For Zr2SN2 (P6_3/mmc), we searched for the strain along [1-100] under uniaxial stress yielding a volume per atom of 14.515 Å³ within 0.010 Å³, with each run calculated at the r2SCAN level in the unnamed plane-wave code. Runs can be carried out only at -3, -1.5, 0, +1.5 and +3 %, with no intermediate settings.

A first calculation at 0 % gives a value of 14.582 Å³.

So far the value is too high. It is known that stretching a crystal usually gives it more volume, and the search therefore continues with -3 %, for which we obtain 14.442 Å³.

The linear estimate based on the last two runs is about -1.4 %, and the closest setting that can be used, -1.5 %, gives 14.511 Å³.

Since this is within the tolerance, the search is complete after three runs.